Which of the films that contain bismuth has the wanted surface energy

A surface energy of 0.534 J/m², to within 0.030 J/m², is wanted from among 14 films that contain bismuth. The surface energy is worked out in SevenNet 0.13.0 with SevenNet-l3i5, one crystal at a time.

Values of mean nearest-neighbour distance for the candidates come from earlier calculations and are given below.

| candidate | crystal structure | film | mean nearest-neighbour distance (Å) |
|---|---|---|---|
| MgSnBi2(11-20) | R3m | 7.3 Å | 2.895 |
| CsNa2Bi(110) | Heusler | 8.6 Å | 3.455 |
| In2Ni3Bi2(001) | C2/m | 5.2 Å | 2.569 |
| BaCd2BiSb(11-20) | P3m1 | 7.4 Å | 3.048 |
| DyPtBi(110) | half-Heusler | 4.7 Å | 2.803 |
| InNi2Bi(100) | Pmn2_1 | 6.1 Å | 2.578 |
| NaBiTe2(11-20) | R-3m | 4.5 Å | 2.939 |
| Al2GaBi3(010) | Imm2 | 13.5 Å | 2.754 |
| GaCu2Bi(11-20) | P-6m2 | 6.1 Å | 2.556 |
| TlBi(110) | zinc blende | 5.0 Å | 3.001 |
| NaBi(101) | P4/mmm | 16.9 Å | 3.286 |
| AlGaBi2(11-20) | P3m1 | 6.7 Å | 2.720 |
| GaBiTeO6(11-20) | P312 | 5.2 Å | 1.919 |
| K2BiSbTe4(010) | C2/m | 6.7 Å | 3.161 |

Earlier results for films that contain bismuth show that those with a larger mean nearest-neighbour distance mostly have a lower surface energy. This guides the choice here, though the rule is drawn from films that contain bismuth only.

1. For NaBiTe2(11-20), the first candidate, the surface energy is 0.161 J/m².
2. Too low. The next candidate should have a smaller mean nearest-neighbour distance, so GaCu2Bi(11-20) (2.556 Å) is tried. It gives 0.551 J/m².

This crystal is the one sought. The search is complete after two runs.